The biaxial strain in the (0001) plane giving a density of 5.72 g/cm³ ± 0.01 g/cm³ for GaN (wurtzite) is sought. Runs are made with PET-OMat-S in UPET. Calculations can be carried out at 0, +1, +2 and +3 % and at no other settings.

At 0 %, 5.91 g/cm³ is obtained. The value so far is too high. Since stretching a crystal usually lowers its density, the next setting was taken on the side this indicates: +2 %, which gave 5.73 g/cm³. The result lies within the tolerance of the target, so the search was ended after two runs.